Calculations with PBEsol in Quantum ESPRESSO were used to find the share of Ba replaced by Pb at which BaSe (rock salt) has a lattice parameter a of 6.47 Å, within 0.02 Å. Calculations are available only at 0, 25, 50, 75 and 100 %.

The initial run at 50 % resulted in 6.35 Å. Since one run alone gives no direction and the value was too low, a second run followed at 0 %. It yielded 6.56 Å.

The last two runs define a straight line that meets the target at roughly 21 %. The nearest setting we could use was 25 %, and it gave 6.46 Å. With 6.46 Å at 25 %, the target was reached.

The table below lists all runs described above in the order in which they were performed.

| share replaced (%) | a (Å) |
|---|---|
| 50 | 6.35 |
| 0 | 6.56 |
| 25 | 6.46 |